At what biaxial strain in the (001) plane is the volume per atom of ZnCdTe2 (Cm) equal to 31.36 Å³, within 0.09 Å³? MACE-MPA-0+D3(BJ) calculations in MACE 0.3.16 give the answer. Runs are possible only at the following settings: -3, -1.5, 0, +1.5 and +3 %.

The search starts at 0 %, with a result of 31.77 Å³. The value so far is too high. Since stretching a crystal usually gives it more volume, the next setting is -3 %. It gives 30.84 Å³.

A linear estimate from the last two runs puts the target near -1.3 %. The closest setting, -1.5 %, gives 31.32 Å³. Close enough to the target. Search finished after three runs.